## Search for the biaxial strain in the (0001) plane that gives CuSn (NiAs type) the wanted c-axis product of resistivity and mean free path

The aim is to find the biaxial strain in the (0001) plane at which CuSn (NiAs type) has a c-axis product of resistivity and mean free path of 10.11 ×10⁻¹⁶ Ω m² (within 0.02 ×10⁻¹⁶ Ω m²), using PBEsol calculations carried out with the unnamed plane-wave code. At -2.4, -1.2, 0, +1.2 and +2.4 %, and at no other setting, runs could be performed.

At -1.2 %, the initial value is 10.42 ×10⁻¹⁶ Ω m². One value that is too high does not indicate how the setting should change, so +1.2 % is tried next and gives 10.28 ×10⁻¹⁶ Ω m². A further step in the same direction, to +2.4 %, gives 10.12 ×10⁻¹⁶ Ω m². The result meets the target of 10.11 ×10⁻¹⁶ Ω m² within the tolerance, which ends the search.